Selection by density of states near the Fermi level among films that contain zirconium

r2SCAN calculations in the unnamed code are used to identify, among 14 films that contain zirconium, a crystal whose density of states near the Fermi level equals 0.968 states/eV per atom within 0.030 states/eV per atom. One candidate is calculated at a time. Earlier calculations provide the mean nearest-neighbour distance of every candidate, and these values are collected below.

\begin{tabular}{lrrr}
\hline
candidate & crystal structure & film & mean nearest-neighbour distance (Å) \\
\hline
ZrV2CN2(11-20) & P3m1 & 9.1 Å & 1.9722 \\
Zr2N(100) & rutile & 13.4 Å & 2.2349 \\
ZrHfSn(10-10) & P-62m & 20.0 Å & 2.9121 \\
ScZrGa2Ge2(010) & Amm2 & 9.7 Å & 2.7410 \\
ZrTa2C3(10-10) & P-3m1 & 11.0 Å & 2.1145 \\
ZrTiSi2Ge2(100) & C2 & 10.9 Å & 2.5749 \\
ZrTa3C4(010) & P2\_1/m & 6.4 Å & 2.1074 \\
Zr13Sn2O10(10-11) & – & 12 Å, Sn at the surface & 2.1794 \\
Zr2Au(100) & I4/mmm & 6.6 Å & 2.8836 \\
Zr2Ni(101) & I4/mcm & 4.0 Å & 2.4918 \\
Zr2Sb(100) & I4/mmm & 10.2 Å & 2.9236 \\
ZrTiVN3(11-20) & P3m1 & 6.1 Å & 1.9865 \\
ZrS(10-10) & NiAs type & 11.6 Å & 2.5782 \\
Zr2Rh(101) & I4/mcm & 10.5 Å & 2.6782 \\
\hline
\end{tabular}

Among films that contain zirconium, a higher density of states near the Fermi level has mostly been found together with a larger mean nearest-neighbour distance in earlier work. The selection is guided accordingly. Zr13Sn2O10(10-11) is calculated first and gives 0.269 states/eV per atom. The value falls short of the target, so a candidate with a larger mean nearest-neighbour distance is chosen. For Zr2Sb(100) (2.9236 Å), 0.953 states/eV per atom is obtained. This crystal is therefore the one sought, and the search was ended after two runs.